Suppose we need the effective hole mass of Ga3In3Se4S2 (Cm) to be 0.31 mₑ, to within 0.01 mₑ. At which share of Ga replaced by Al does that happen? Calculations with PBE+D3(BJ) in VASP 6.6.1 can tell us. For this question, the allowed settings are 0, 33.3, 66.7 and 100 %. A run at any other setting is not possible.

As a first run, we take 33.3 %. This gives 0.25 mₑ. This value is below the target, and one point alone does not show the direction to move. A second run at 100 % gives 0.37 mₑ. Using a straight line through the two latest results, the estimate is about 67 %. The closest setting we can use is 66.7 %, and it yields 0.31 mₑ. Since this lies within the tolerance, no further runs are needed.